Among 8 crystals that contain iron, one with a Fermi velocity of 2.669 ×10⁵ m/s within 0.030 ×10⁵ m/s is sought. BLYP calculations in SIESTA 5.4.2 treat one candidate at a time. Before these calculations, all structures had been relaxed with PBEsol. Candidates listed with their known mean atomic mass:

| candidate | mean atomic mass (u) |
|---|---|
| Fe2PdPt (Pmmm) | 103 |
| AlFe2Co (P4/mmm) | 49 |
| FeCoPt2 (Pmmm) | 126 |
| Fe3Si (Fm-3m) | 49 |
| FeO (rock salt) | 36 |
| FeCoNi (I4mm) | 58 |
| Fe3Pt (Cu3Au type) | 91 |
| V2MnFe (P4/mmm) | 53 |

Among crystals that contain iron, a higher mean atomic mass has mostly gone with a higher Fermi velocity in earlier results. The choice of the next candidate relies on this, within crystals that contain iron only.

First candidate: Fe3Pt, giving 3.273 ×10⁵ m/s.

This is too high, so a crystal with a lower mean atomic mass is next: FeCoNi, with 58 u. It gives 2.686 ×10⁵ m/s.

With 2.686 ×10⁵ m/s, FeCoNi meets the target of 2.669 ×10⁵ m/s.